Using r2SCAN in the unnamed code, we will search for the pressure at which the density of LaS (rock salt) comes to 5.656 g/cm³, allowing a deviation of 0.006 g/cm³. Keep in mind that runs can only be done at the following settings: 0, 0.5, 1, 1.5 and 2 GPa.

The first calculation, at 0 GPa, gives 5.562 g/cm³. So far the value is too low. Since pressure raises the density, the next setting should lie on the side this points to, so we try 1 GPa. It gives 5.627 g/cm³.

Next, we draw a straight line through the last two points. It meets the target near 1.45 GPa, so we run at 1.5 GPa, the closest setting, and get 5.658 g/cm³. This result is close enough to the target of 5.656 g/cm³, and the search stops here after three runs.

For reference, here are all the runs from this walkthrough, listed in the order they were carried out.

```
pressure (GPa),density (g/cm³)
0,5.562
1,5.627
1.5,5.658
```